# Candidates among films with (11-20) faces for a chosen electron affinity

Among 16 films with (11-20) faces, one with an electron affinity of 4.09 eV (tolerance 0.10 eV) is sought. The electron affinity is calculated candidate by candidate using BLYP in SIESTA 5.4.2. The geometries come from an earlier relaxation with PBE. The candidates and their band gap, taken from earlier calculations, are shown below.

```
candidate,crystal structure,film,band gap (eV)
Si3Ge(11-20),R3m,"5.9 Å, H-capped",1.7
Cd2HgSeS2(11-20),P3m1,8.5 Å,1.4
YScInN3(11-20),P3m1,10.1 Å,1.0
ZnGeN2(11-20),R3m,8.1 Å,0.4
YAlO3(11-20),R-3c,10.6 Å,4.1
MgZn4Se4S(11-20),R3m,8.1 Å,2.3
B4AsPN2(11-20),R3m,5.9 Å,1.0
Ga2InSb2As(11-20),P3m1,4.4 Å,1.2
Al2Ga3AsP4(11-20),R3m,7.9 Å,1.4
Na3I2Cl(11-20),P-3m1,6.6 Å,3.2
MgAlGaO4(11-20),R3m,6.3 Å,2.5
Li2NbBiO6(11-20),R-3,7.9 Å,0.9
Y2Ni2BiSb(11-20),R3m,9.1 Å,0.2
Pb4TeSeS2(11-20),R3m,11.0 Å,0.8
CdPbSeS(11-20),R3m,4.2 Å,1.9
CaZrPN(11-20),R3m,3.5 Å,1.7
```

For films with (11-20) faces, previous results suggest that the electron affinity is mostly smaller when the band gap is larger, and the candidates are chosen with this in mind.

First, Si3Ge(11-20) is calculated: 2.92 eV.

The value is below the target. The next candidate has a smaller band gap: ZnGeN2(11-20), at 0.4 eV, which gives 4.78 eV.

The last two results, joined by a straight line, reach the target at a band gap of approximately 0.9 eV. The next candidate is therefore Li2NbBiO6(11-20) (0.9 eV), giving 5.93 eV.

For Li2NbBiO6(11-20) the result moves away from the target, which shows that the band gap does not decide everything. As the result is too high, the search moves to a larger band gap, choosing Cd2HgSeS2(11-20) (1.4 eV). This gives 4.03 eV.

This crystal is therefore the one that was looked for, and no further candidates need checking.